The question here was which of the 14 crystals of space group P3m1 reaches an effective electron mass of 0.10 mₑ to within 0.02 mₑ. I used r2SCAN in the unnamed plane-wave code and calculated the candidates one after the other. For each candidate, the minimum direct gap is known from earlier calculations, as shown in the following table.

```
candidate    minimum direct gap (eV)
Y3Sc2InN6                        1.5
Zn3CdTe2Se2                      0.4
KLuMgH6                          2.7
Zn2CdTe3                         1.3
Al5GaAs3P3                       2.0
Si4GeSn                          0.5
GaB2SbAs2                        0.5
Mg2Pb2TeSe3                      2.0
GeC                              3.5
Mg3Zn3Se2S4                      2.3
NaLiS2                           1.5
MgZn3Te2Se2                      1.0
Ca3SiS                           1.1
Zn6TeSe5                         1.0
```

Since earlier results for crystals of space group P3m1 show that a larger minimum direct gap mostly means a larger effective electron mass, I used the minimum direct gap to decide where to look next. My first calculation was for Y3Sc2InN6, with a result of 0.36 mₑ. To bring the result down, I went to Zn3CdTe2Se2, which has a smaller minimum direct gap (0.4 eV). Its result was 0.11 mₑ. This crystal matches the target of 0.10 mₑ within the tolerance, which ended my search.